The aim is to find the biaxial strain in the (001) plane that gives Li2CdSiO4 (C2/m) a band gap of 3.842 eV, to within 0.008 eV. We run calculations with HSE06@PBE in GPAW to find it. Before these calculations, the structures had been relaxed with a different method, PBEsol. The runs are limited to -2.4, -1.2, 0, +1.2 and +2.4 %.

At 0 %, the first run gives 3.946 eV.

This is too high. One run does not show which way to go. So we make a second run at -2.4 %. It gives 3.845 eV. This is within the tolerance of the target, so the search ends.